Calculations with HSE06+D3 in VASP 6.6.1 seek the pressure at which the band gap of CS2 (Cmce) equals 3.6 eV, within 0.1 eV. The possible settings are 0, 0.5, 1 and 2 GPa. Values between them were not calculated.

At 0 GPa, the first result is 4.3 eV. A result that is too high at an extreme setting leaves settings on one side only. The search therefore continued with 0.5 GPa. This run gave 4.0 eV. The last two runs define a straight line. It meets the target at about 1.17 GPa. The next run is at 1 GPa, the nearest setting. The result is 3.9 eV. A linear estimate from the last two runs puts the target near 2.50 GPa. The closest setting is 2 GPa, which gives 3.6 eV. The result lies within the tolerance. No further runs were needed.

All runs are given in the following table. They appear in the order in which they were made.

```json
[
  {"pressure (GPa)": 0, "band gap (eV)": 4.3},
  {"pressure (GPa)": 0.5, "band gap (eV)": 4.0},
  {"pressure (GPa)": 1, "band gap (eV)": 3.9},
  {"pressure (GPa)": 2, "band gap (eV)": 3.6}
]
```